### Which share of Hf replaced by Zr gives HfNbN2 (P-6m2) the lattice parameter c we want

At what share of Hf replaced by Zr does the lattice parameter c of HfNbN2 (P-6m2) come to 5.494 Å (within 0.001 Å)? To find out, we ran PBEsol calculations in the unnamed plane-wave code. Only a fixed set of settings is available for runs, namely 0, 25, 50, 75 and 100 %.

Our first run is at 75 %, with a result of 5.504 Å. The value is too high, but one run does not show the direction. We try 25 % next and get 5.497 Å.

Drawing a straight line through the last two results puts the target near 4 %. We run the closest setting, 0 %, and get 5.494 Å. The target of 5.494 Å is met within the tolerance, and the search ends here.

Every run from the steps above, in order:

| share replaced (%) | c (Å) |
|---|---|
| 75 | 5.504 |
| 25 | 5.497 |
| 0 | 5.494 |